The mean nearest-neighbour distance of HfWO5 (Pmn2_1) should come to 1.8994 Å, give or take 0.0007 Å. We vary the biaxial strain in the (100) plane and compute the mean nearest-neighbour distance with PBE in VASP. The search is limited to -1, 0, +1 and +2 %. Runs at other settings are not possible.

Starting at 0 % yields 1.9031 Å. The value so far is too high. Since stretching a crystal usually moves its atoms apart, the next setting is −1 %. It gives 1.8992 Å.

The value is close enough. The search ends after two runs. An interpolation between runs puts exactly 1.8994 Å at about −0.95 %.